Finding the biaxial strain in the (10-10) plane that gives ZnS (P6_3mc) a prescribed minimum direct gap

The question to be answered is at which biaxial strain in the (10-10) plane the minimum direct gap of ZnS (P6_3mc) reaches 1.93 eV, within 0.01 eV. It is answered by calculations with PBEsol in Quantum ESPRESSO. The settings at which a calculation may be performed are restricted to -0.8, 0, +0.8 and +1.6 %.

The first run, at 0 %, gives 2.12 eV. As the result lies too high and one run gives no direction, a second calculation is carried out at +0.8 %. It yields 2.03 eV. From a linear estimate based on the last two results, the target should be reached near +1.69 %. The run is therefore made at +1.6 %, the closest setting available, and 1.94 eV is obtained. The target of 1.93 eV is thus met within the tolerance, and the search is complete after three runs.